# Finding a target gap between filled and empty levels among point defects in crystals that contain silicon

This entry searches 11 point defects in crystals that contain silicon for a gap between filled and empty levels of 2.409 eV, within 0.200 eV. Each candidate is calculated in turn with SG4 in VASP 6.6.1.

Below is the distance to the site's neighbours for every candidate. These values were calculated earlier.

```
candidate    crystal structure                             defect  mean distance to neighbours (Å)
ZnCuAgSiTe4                I-4         Ga-doped, cell of 32 atoms                           2.6208
WSi2                    P6_222         Pt-doped, cell of 27 atoms                           2.6339
ZrSiO4                I4_1/amd         Ge-doped, cell of 36 atoms                           1.7318
ScSiSe3                      –  Ge-doped, sheet, cell of 40 atoms                           2.3555
Sr3SiO                    Imma         Sn-doped, cell of 40 atoms                           3.5947
Ca2SiO4                 I4/mmm         Ga-doped, cell of 35 atoms                           1.9321
SrSiO3        cubic perovskite         Sn-doped, cell of 40 atoms                           1.9976
MgCu2SiSe4              Pmn2_1          S-doped, cell of 32 atoms                           2.2840
CdCu2SiS4               Pmn2_1         Ge-doped, cell of 32 atoms                           2.2382
SiC                       P3m1         Ge-doped, cell of 70 atoms                           2.1837
Sc2Si2O7                  C2/m         Lu-doped, cell of 33 atoms                           2.2276
```

Among point defects in crystals that contain silicon, those with a larger distance to the site's neighbours mostly have a smaller gap between filled and empty levels. The search uses this as a guide. The first run is for Pt-doped WSi2. Its gap between filled and empty levels is 0.000 eV. The value falls short. Moving to a smaller distance to the site's neighbours, the next candidate is Sn-doped SrSiO3 (1.9976 Å). It gives 2.453 eV. This crystal is the one sought. The search ends.